Among 9 crystals of space group R3m, we searched for one with a band gap of 1.5 eV, within 0.1 eV, calculating one candidate at a time with PySCF at the PBE0 level. The crystal structures used in these calculations had previously been relaxed at the PBEsol level.

The mean atomic mass of each candidate, which was already known, is listed in the following table.

| candidate | mean atomic mass (u) |
|---|---|
| AlInSbAs | 84.62 |
| Al2AsP | 39.96 |
| Zn2TeSe | 84.33 |
| SiGe | 50.36 |
| Cd2TeSe | 107.85 |
| BaTiO3 | 46.64 |
| Al2SbAs | 62.66 |
| Cd4Te3Se | 113.93 |
| Al4As3P | 45.46 |

The choice among the candidates is guided by earlier results for crystals of space group R3m, in which a higher mean atomic mass mostly came with a smaller band gap.

A first calculation for Al2AsP gives 2.8 eV.

As the result is too high, Zn2TeSe was taken next because of its higher mean atomic mass, 84.33 u, and it gives 1.9 eV.

On a linear estimate, the target should be met at a mean atomic mass near 104.05 u. Cd2TeSe, with a mean atomic mass of 107.85 u, is the nearest of the remaining crystals and gives 1.5 eV.

This matches the target of 1.5 eV within the tolerance, so this crystal is the one in question.